Goal: the pressure at which the volume per atom of Li2La2Ti3O10 (I4/mmm) reaches 11.0 Å³, within 0.1 Å³. Calculations with PBEsol in Quantum ESPRESSO answer this. Only the settings 0, 4, 8, 12 and 16 GPa are available for runs.

Run 1 at 0 GPa gives 11.4 Å³. It is known that pressure lowers the volume per atom. With the value too high, the next setting is 4 GPa, and it gives 11.0 Å³. That lies within tolerance of the target of 11.0 Å³. The search ends after two runs.